## Target minimum optical phonon frequency of Al2CoRh (P4/mmm) reached through the strain along [100] under uniaxial stress

The strain along [100] under uniaxial stress at which the minimum optical phonon frequency of Al2CoRh (P4/mmm) reaches 165.0 cm⁻¹, within 0.7 cm⁻¹, is sought by calculations with PBE in VASP. Calculations are available for -1.5, -0.75, 0, +0.75 and +1.5 % only.

Starting at -1.5 %, a value of 166.8 cm⁻¹ is obtained.

A value that is too high was obtained in the first run, which used the extreme setting. Only one side is therefore left, and -0.75 % is run next, giving 164.5 cm⁻¹.

With 164.5 cm⁻¹ at -0.75 %, the target is reached, and the search is completed after two runs.